Calculations with EAM in LAMMPS determine at which strain along [001] under uniaxial stress the transverse strain of FeNi (P4/mmm) comes to 0.396 % within 0.070 %. The available settings are limited to -1.6, -0.8, +0.8 and +1.6 %.

At -1.6 %, the first calculation yields 0.703 %.

So far the result is too high. From physics, a crystal that is stretched in one direction usually shrinks across it. This points to -0.8 %, and the run gives 0.347 %.

This satisfies the tolerance, and the search concludes.